### Finding the strain along [0001] under uniaxial stress that gives Ta8C5 (R-3m) its target volume per atom

The question for Ta8C5 (R-3m) is at which strain along [0001] under uniaxial stress its volume per atom reaches 13.16 Å³, within 0.01 Å³. We answer it with PBE calculations in VASP. For this study, runs are limited to -1.5, 0, +1.5 and +3 %, with nothing in between.

The first run, at 0 %, gives 13.23 Å³.

So far the result is too high. We know that stretching a crystal usually gives it more volume, so that points to -1.5 % as the next setting. It gives 13.16 Å³. Close enough to the target of 13.16 Å³, so we are done after two runs.